Take PdSeO3 (single layer). We change its biaxial strain in its plane until the ionisation energy is 5.493 eV, within 0.010 eV. The calculations are PBEsol, done in GPAW. Nothing between the listed points is computed. The available settings are -1.5, 0, +1.5 and +3 %.

First try: 0 %. That gives 5.306 eV. That is too low. One run does not tell us which way to go, so we try +3 %. It gives 5.492 eV. That is close enough to the target. The search took two runs.